What pressure brings the volume per atom of ZrMoN2 (P-6m2) to 10.64 Å³? We accept anything within 0.02 Å³ and find it with PBEsol calculations in ABINIT. The list of possible settings is short: 0, 2.5, 5, 7.5 and 10 GPa. Nothing outside that list can be run.

A first run at 5 GPa gives 10.54 Å³.

The value so far is too low. We know that pressure lowers the volume per atom, so the next setting should be on the side this points to. That is 2.5 GPa, and it gives 10.63 Å³.

This result is close enough to the target of 10.64 Å³, which ends the search.